The target is a lattice parameter a of 4.099 Å for SiGe2Sn (P3m1), within 0.005 Å. The corresponding pressure is located by a sequence of GFN1-xTB calculations in tblite 0.8.0. The set of settings at which runs are possible is limited to 0, 1.5, 3 and 6 GPa.

The search begins at 0 GPa, where the value is 4.132 Å. The current value is too high. It is known that pressure usually shortens the lattice parameters. The search therefore moves to 3 GPa, which yields 4.074 Å. Linear estimation from the last two results places the target near 1.7 GPa. The closest setting available is 1.5 GPa, where the value is 4.102 Å. Since this is within the tolerance, the search terminates here, having required three runs.

The following table collects all runs described above, in chronological order.

```
pressure (GPa)  a (Å)
0               4.132
3               4.074
1.5             4.102
```